The minimum direct gap of crystals of three elements: finding a match to a target

The target is a minimum direct gap of 2.777 eV, within 0.090 eV, among 8 crystals of three elements. Each candidate is calculated separately with r2SCAN+SOC in the unnamed code. Relaxation of the structures was done separately, with PBEsol. The table lists the known mean atomic mass of every candidate.

```
candidate  structure  mean atomic mass (u)
ZnCdSe2          R3m                    84
ZnSiO3           R-3                    28
Li7BiO6           R3                    25
HfSi3C4         P3m1                    39
Ga3InN4         C2/m                    48
ZnGeO3           R-3                    37
Al2Ga3N5         R3m                    33
Zr2Pb3Se7     I4/mmm                   113
```

Earlier results for crystals of three elements show that those with a higher mean atomic mass mostly have lower values of minimum direct gap. This guides the choice.

The first result, for ZnSiO3, is 4.925 eV. The value is too high, so ZnCdSe2 is tried next for its higher mean atomic mass of 84 u. It gives 1.132 eV. The value is too low, so Ga3InN4 is tried next for its lower mean atomic mass of 48 u. It gives 1.469 eV. Too low. Moving to a lower mean atomic mass, the next candidate is Al2Ga3N5 (33 u), which yields 2.796 eV. Being close enough to 2.777 eV, this crystal ends the search.